# Lattice parameter a of Zn2SeS (P-4m2) as a function of share of S replaced by Te, and where it meets the target

Using PBEsol in VASP 6.6.1, I looked for the share of S replaced by Te that brings the lattice parameter a of Zn2SeS (P-4m2) to 5.734 Å, to within 0.020 Å. Keep in mind that we can run it at 0, 33.3, 66.7 and 100 %, and at no other setting.

The first setting tried was 33.3 %, and it gave 5.618 Å. That is too low, and from one run alone it isn't clear which way to go, so the second run was at 66.7 %. It gave 5.742 Å.

This result is close enough to 5.734 Å, so no further runs are needed. The search took two runs in total. Between the runs, an interpolation puts exactly 5.734 Å at about 64.5 %.